### Searching crystals that contain oxygen for a target maximum atomic spin moment

Which of 14 crystals that contain oxygen has a maximum atomic spin moment of 3.5 μB, within 0.1 μB? The maximum atomic spin moment is calculated for one candidate at a time with r2SCAN+rVV10 in VASP. The structures were relaxed with rev-vdW-DF2 before these calculations. The candidates and their densities of states near the Fermi level from earlier calculations are listed in the table.

\begin{tabular}{lrr}
\hline
candidate & structure & DOS within 0.2 eV of the Fermi level (states/eV per atom) \\
\hline
CoIrSb2O6 & P4mm & 0.310 \\
Cr2TeCl2O & Pmm2 & 0.491 \\
FeCuO4 & Amm2 & 0.515 \\
Cr2SeI2O & Pmm2 & 0.299 \\
Cr2TeBr2O & Pmm2 & 0.437 \\
TaRuPb2O6 & Pmm2 & 0.212 \\
TiBiO3 & P4mm & 0.329 \\
Fe2SeSO & P-6m2 & 0.857 \\
CoRuSb2O6 & P4mm & 0.459 \\
CdFeO2 & P4/mmm & 0.338 \\
CuGe2SnO5 & P3m1 & 0.215 \\
Cr2TeI2O & Pmm2 & 0.477 \\
Ni2SBr2O & Pmm2 & 0.320 \\
Co2SeI2O & Pmm2 & 0.890 \\
\hline
\end{tabular}

For crystals that contain oxygen, earlier results link density of states near the Fermi level and maximum atomic spin moment. A higher density of states near the Fermi level usually comes with a larger maximum atomic spin moment. The next candidate is chosen on this basis.

The search starts with CoIrSb2O6, whose maximum atomic spin moment is 2.7 μB. That is too low. The next candidate has a higher density of states near the Fermi level. It is Cr2TeBr2O, at 0.437 states/eV per atom, and it gives 3.8 μB. The value is too high. So the next pick is CdFeO2, whose density of states near the Fermi level is lower, at 0.338 states/eV per atom. It gives 3.5 μB. This crystal meets the target of 3.5 μB. The search stops here.